## Finding the number of layers that gives ZrS2 (CdI2 type) a chosen electron affinity

We look for the number of layers at which the electron affinity of ZrS2 (CdI2 type) reaches 5.612 eV within 0.005 eV, and answer this with LDA calculations in Quantum ESPRESSO. The calculations start from crystal structures relaxed with r2SCAN+D3(BJ). Only the settings 1, 2, 3 and 5 layers are open to calculation.

At 5 layers, the first run yields 5.636 eV. A first result above the target at the outermost setting leaves only one direction open. The search therefore turns to 3 layers and finds 5.610 eV. This lies within the tolerance of the target, so the search ends.